For NbVO5 (Cm), the biaxial strain in the (001) plane that brings the effective electron mass to 1.738 mₑ within 0.020 mₑ was sought through calculations with RPBE in the unnamed plane-wave code. Prior to these calculations, the structures were relaxed with r2SCAN. Only the values -3.6, -2.4, -1.2 and 0 % can be sampled in the calculations.

Initially, a value of 1.464 mₑ was obtained at 0 %. With the first run placed at the end of the range and its value found to be too low, the settings on one side were excluded. The calculation at −1.2 % followed and gave 1.591 mₑ. By a linear estimate, the target is reached at about −2.6 %. The run at the nearest setting, −2.4 %, yielded 1.732 mₑ. This lies within the tolerance, and the search was ended after three runs.